The in-plane stress of NaAg3I4 (P-43m) depends on the biaxial strain in the (001) plane. We seek the setting that gives 0.143 GPa, within 0.010 GPa, using calculations with PBEsol in SIESTA 5.4.2. The admissible settings for a run are -1.5, -0.75, +0.75 and +1.5 %. No other values can be treated.

The calculation at -0.75 %, our starting point, gives -0.077 GPa. Because more stretching needs more tensile stress, a result that is too low tells us on which side of the current setting to look. The next run uses +1.5 % and yields 0.138 GPa. This agrees with the target within the tolerance, and the search concludes.